The band gap of Ta3NbN4O4 (Cm) was to be brought to 2.06 eV, within 0.01 eV, by choice of the biaxial strain in the (100) plane. The runs used PBEsol in GPAW 26.7.0. The structures used here came from an earlier relaxation with r2SCAN. No runs were possible between or beyond the listed settings, which were -3, -2, -1 and 0 %.

The run at 0 % came first and gave 1.97 eV. With the first run already at the end of the available settings and its result too low, only one side was left to search. The run at −1 % followed and gave 2.00 eV.

From the last two runs, a linear estimate pointed to about −3.0 %. At −3 %, the nearest setting available, the result was 2.06 eV. That met the target of 2.06 eV within the tolerance, so the search stopped.